## On the choice of biaxial strain in the (001) plane that gives Sc2AlInN4 (P2/m) a desired band gap

We ask what biaxial strain in the (001) plane brings the band gap of Sc2AlInN4 (P2/m) to 1.23 eV, allowing a deviation of 0.01 eV. The answer is sought through calculations with LDA in CP2K. Runs are possible at no settings other than -1.5, -1, -0.5 and 0 %, so the question can be answered only to within the spacing of this set.

A first calculation at 0 % yields 1.32 eV. The search began at an end of the available settings, where the result proved too high. With every remaining option on the opposite side, the natural next step was -0.5 %, and it produced 1.27 eV.

The last two runs, joined by a straight line, suggest that the target is reached at about -0.90 %. We therefore take -1 %, the nearest setting, and obtain 1.23 eV. The value is within the tolerance, so the search stops at this point.